The task is to find which of 9 crystals that contain tellurium has a density of 3.9 g/cm³, within 0.1 g/cm³. For this, the density of one candidate after another is calculated with LDA, using CP2K. Each candidate has a known mean atomic mass, and these values are listed in the following table.

\begin{tabular}{lrr}
\hline
candidate & structure & mean atomic mass (u) \\
\hline
Ga2CuAgTe2SeS & P1 & 84.6 \\
CrGeTe3 & R-3 & 101.5 \\
In2PTe & Imma & 97.1 \\
Bi2Te3 & R3m & 160.2 \\
Hg4TeSeS2 & P3m1 & 134.1 \\
AlSiTe & R-3m & 60.9 \\
CrPTe3 & C2/m & 93.2 \\
Hg4Te2SeS & P-42m & 146.1 \\
Sc3SbTe3Se3 & Pm & 87.6 \\
\hline
\end{tabular}

Earlier results for crystals that contain tellurium show that those with a higher mean atomic mass mostly have a higher density. This is used to guide the choice of the next candidate.

The first candidate is Hg4TeSeS2, for which a density of 8.0 g/cm³ is obtained. This result is too high, so a crystal with a lower mean atomic mass is chosen next: Ga2CuAgTe2SeS, whose mean atomic mass is 84.6 u. It gives 5.8 g/cm³. The value is too high. The next candidate is therefore AlSiTe, whose mean atomic mass of 60.9 u is lower, and 3.9 g/cm³ is found for it. This crystal is therefore the one that was looked for, and the search is complete.